# Searching films with (100) faces for a target ionisation energy

The search asks which of 12 films with (100) faces has an ionisation energy of 9.4 eV, within 0.2 eV. The ionisation energy is calculated with PBE in the unnamed plane-wave code, one candidate at a time.

Values of the band gap for all candidates, taken from earlier calculations, appear in the following table.

```
candidate,crystal structure,film,band gap (eV)
ZnCd2Se2S(100),I-4m2,10.5 Å,1.365
In2SbAs(100),P-4m2,6.8 Å,0.311
GaAlAs2(100),Pmn2_1,6.1 Å,0.384
Sc2GeTe3Se(100),Imm2,11.6 Å,0.623
CdSO4(100),Pmn2_1,9.9 Å,2.754
Y2ScInN4(100),I4/mmm,7.2 Å,0.219
AlGaO3(100),C2/m,6.0 Å,3.067
Al2O3(100),Pbcn,7.1 Å,3.959
CO2(100),P4_12_12,10.2 Å,5.127
Sc3GaN4(100),I4/mmm,4.5 Å,1.326
HfWO4(100),Pmn2_1,6.1 Å,0.265
ZrSO(100),P4/nmm,14.4 Å,1.288
```

Since earlier results for films with (100) faces show that those with a larger band gap mostly also have a higher ionisation energy, the band gap served as a guide in choosing the next candidate.

For GaAlAs2(100), the first crystal tried, the result is 5.2 eV.

The result is too low. A crystal with a larger band gap is chosen next, namely CO2(100), with 5.127 eV, and the calculation gives 9.3 eV.

This crystal is the one that was looked for, and the search stopped here.